# Screening crystals of two elements for a given elastic constant C12

The aim is to find, among 10 crystals of two elements, a crystal with an elastic constant C12 of 51.5 GPa, to within 5.0 GPa. Each candidate is calculated in turn with PBEsol in the unnamed code.

Known volumes per atom from earlier calculations, one per candidate:

```
candidate,structure,volume per atom (Å³)
Ta2Ni3,P4/nmm,13.293
ThAl3,P6_3/mmc,20.778
Si3Sn5,P-43m,28.797
YIr5,P6/mmm,16.944
Nb3Bi,Pm-3n,18.708
RuSn2,I4/mcm,19.226
Al2Pt,I4/mmm,14.941
Nb2Si,CdI2 type,17.226
Cd3Cu,Cu3Au type,17.792
SiC,zinc blende,10.338
```

I rely on a trend from earlier results for crystals of two elements: those whose volume per atom is larger mostly have an elastic constant C12 that is lower. First, SiC: 137.6 GPa. That is too high, so I turn to a crystal with a larger volume per atom: Nb2Si, at 17.226 Å³. It gives 110.6 GPa. Above the target, so the next candidate should have a larger volume per atom. ThAl3, at 20.778 Å³, gives 77.2 GPa. The result is above the target. Next is Si3Sn5, whose volume per atom is larger at 28.797 Å³. It gives 39.4 GPa. Search ended without a match. The results and the guiding rule point to a volume per atom between 20.778 Å³ and 28.797 Å³, but none of the remaining candidates falls in that interval. Closest result: Si3Sn5, with 39.4 GPa.